The goal is to find the share of C replaced by B at which the distance to the site's neighbours for C (sheet) comes to 1.5064 Å, within 0.0003 Å. I ran Tersoff calculations in LAMMPS at several settings. Only 0, 1.85, 3.12 and 5.56 % are available as settings for the runs, so intermediate values can't be checked directly.

The first setting tried is 1.85 %, which gives 1.5051 Å. Too low. With only one point it isn't clear which way to move, so I tried 5.56 % next and got 1.5063 Å. This one is inside the tolerance, which ends the search.